## Finding the thickness of a film with (100) faces that gives Al4N3F3 (C2) a target electron affinity

Runs with PBE0@PBE in GPAW are used to find the thickness of a film with (100) faces at which the electron affinity of Al4N3F3 (C2) equals 2.584 eV within 0.040 eV. Each crystal structure had been relaxed with PBEsol beforehand. Calculations are available only at the following settings: 4.1, 8.1, 12.2 and 16.2 Å.

A first calculation at 4.1 Å yields 3.257 eV. Starting at an extreme setting gave a value above the target. The remaining candidates therefore all lie on one side, and 12.2 Å is tried next. The result is 2.459 eV. Since the target falls between the runs at 4.1 Å and 12.2 Å, we try 8.1 Å, between them, and obtain 2.562 eV. With this value inside the tolerance, no further runs are needed.